The task is to find a crystal with an elastic constant C33 of 464.5 GPa among 9 crystals of space group P-3m1. A result within 20.0 GPa counts. We run PET-OMAD-S in UPET, one candidate at a time. From earlier calculations, we have the following values of formation energy.

| candidate | formation energy (eV/atom) |
|---|---|
| Mg3Bi2 | -0.2417 |
| HfMo3N4 | -0.8059 |
| CsAu3Se2 | -0.3868 |
| Ti2Nb4C3 | -0.6059 |
| Cd6SeS5 | -0.5299 |
| Ti2TaC2N | -1.2474 |
| Nb4AlRuC2 | -0.4797 |
| BaAl2C2 | 0.0137 |
| Ti2VCN2 | -1.3869 |

We can use a trend seen in crystals of space group P-3m1. Those with a higher formation energy mostly have a lower elastic constant C33. Our first calculation is for Mg3Bi2. It gives 62.3 GPa. With the result below the target, the search moved to Ti2TaC2N, whose formation energy is lower at -1.2474 eV/atom, and obtained 461.7 GPa. So this is the crystal that matches the target of 464.5 GPa. The search ends.